The task is to find, among 10 crystals of three elements, one whose band gap is 5.34 eV within 0.20 eV. Calculations use LAK in VASP 6.6.1, one crystal at a time. The structures used here were relaxed with PBEsol in advance. The table gives the known mean atomic mass for every candidate.

```
candidate,mean atomic mass (u)
AlIn3P4 (I-42m),61.92
Sc3BiO6 (R-3),43.98
NaLi7O4 (Cm),11.30
Al3Ni2Cu (P4mm),43.65
Ni2CuTe4 (spinel),98.76
Si2Pb5C3 (Cm),112.82
Al2GaCu2 (P3m1),50.16
TiSi3O8 (Cmmm),21.68
ScAlO3 (R32),23.99
TaW4C5 (P-6m2),97.64
```

Guide for crystals of three elements, from earlier results: a higher mean atomic mass mostly comes with a smaller band gap.

The first candidate is Sc3BiO6. Its band gap comes out at 3.67 eV. To bring the value up, NaLi7O4 follows, whose mean atomic mass of 11.30 u is lower. Result: 5.32 eV. This crystal is the one looked for, found after two runs.